**Share of Pb replaced by Hf needed for a given lattice parameter c in PbO2 (rutile)**

Target: a lattice parameter c of 3.203 Å ± 0.006 Å for PbO2 (rutile). Setting varied: share of Pb replaced by Hf. Method: PBEsol0, run in the unnamed plane-wave code. Only the settings 0, 25, 50, 75 and 100 % are available for runs.

The first run, at 0 %, gives 3.332 Å. Since the first run sat at one end of the range and came out too high, only the settings on the opposite side are left. 50 % is next and gives 3.298 Å. The last step went the right way but not far enough. The next run, at 75 %, gives 3.241 Å. A straight line through the last two runs reaches the target at about 92 %. The nearest available setting is 100 %, which gives 3.206 Å. This matches the target of 3.203 Å within the tolerance, so the search ends after four runs.

Summary of all runs, in chronological order:

| share replaced (%) | c (Å) |
|---|---|
| 0 | 3.332 |
| 50 | 3.298 |
| 75 | 3.241 |
| 100 | 3.206 |